### Matching a required band gap among crystals that contain arsenic

Calculations with PBEsol in Elk, made for one candidate at a time, are to find which of 10 crystals that contain arsenic has a band gap of 1.13 eV, within 0.03 eV. All structures used here had first been relaxed with HSE06. The mean atomic mass of each candidate is already known and is listed below.

| candidate | structure | mean atomic mass (u) |
|---|---|---|
| GaBAsP | R3m | 47 |
| B2AsP | P-4m2 | 32 |
| NaAsSe2 | R3m | 64 |
| Al2AsP | P-4m2 | 40 |
| BAs | zinc blende | 43 |
| LiAsSe2 | R3m | 60 |
| MgSiAs2 | I-42d | 51 |
| Cu3As | ReO3 type | 66 |
| GaAs | zinc blende | 72 |
| GaAs | wurtzite | 72 |

For crystals that contain arsenic, previous results indicate that the band gap is mostly smaller where the mean atomic mass is higher. The search uses this to select candidates. The calculation for the first candidate, GaAs (wurtzite), yields 0.37 eV. The result is too low. The next candidate therefore has a lower mean atomic mass: Al2AsP, at 40 u, which gives 1.13 eV. The result agrees with 1.13 eV within the tolerance, which identifies this crystal as the one sought.